**Searching among crystals that contain hafnium for a given density of states near the Fermi level**

Which of 13 crystals that contain hafnium reaches a density of states near the Fermi level of 0.494 states/eV per atom, within 0.020 states/eV per atom? To answer this, the density of states near the Fermi level is calculated with PBEsol in VASP, one candidate after another. The table below gives the mean nearest-neighbour distance of the candidates, taken from earlier calculations.

```
candidate	structure	mean nearest-neighbour distance (Å)
HfCrSb2	P-3m1	2.74
HfNbSiGe	Pmm2	2.64
HfPt	Cmcm	2.72
HfTa2C3	P-3m1	2.24
HfNbN2	C2/m	2.23
Hf2NbN3	Immm	2.21
Hf2SeS	Imm2	2.62
Hf5Cd	P-62m	3.08
HfTaB2	P4/mmm	2.33
Hf4C3N	Pm-3m	2.29
HfAgSn	half-Heusler	2.85
Zr2HfTiN2	Pm	2.16
LiHf5	P-62m	3.05
```

The choice of candidates is guided by earlier results for crystals that contain hafnium, in which the density of states near the Fermi level is mostly higher where the mean nearest-neighbour distance is larger.

1. The search opens with HfTaB2, for which the density of states near the Fermi level comes to 0.312 states/eV per atom.
2. Since this is too low, a crystal with a larger mean nearest-neighbour distance is taken next: Hf2SeS, with a mean nearest-neighbour distance of 2.62 Å, which gives 0.074 states/eV per atom.
3. The result for Hf2SeS moved away from the target, contrary to the rule of thumb, which shows that the mean nearest-neighbour distance is not all that counts. The search nevertheless continues. With the value too low, the next choice is Hf5Cd, which has a larger mean nearest-neighbour distance of 3.08 Å and gives 0.779 states/eV per atom.
4. A linear estimate from the two latest results gives a mean nearest-neighbour distance of about 2.89 Å for the target, and HfAgSn, which at 2.85 Å comes nearest among the remaining crystals, gives 0.547 states/eV per atom.
5. The last two results, joined by a straight line, point to a mean nearest-neighbour distance of about 2.80 Å. The search therefore continues with HfCrSb2, whose mean nearest-neighbour distance of 2.74 Å is the closest among those left, and obtains 0.629 states/eV per atom.
6. With HfCrSb2, the result moves away from the target rather than towards it, indicating that the mean nearest-neighbour distance is not the whole story. The search continues with the remaining candidates. Because the value exceeds the target, HfNbSiGe is tried next, since its mean nearest-neighbour distance of 2.64 Å is smaller. It returns 0.482 states/eV per atom.

This crystal is therefore the one that was sought, and the search ends here.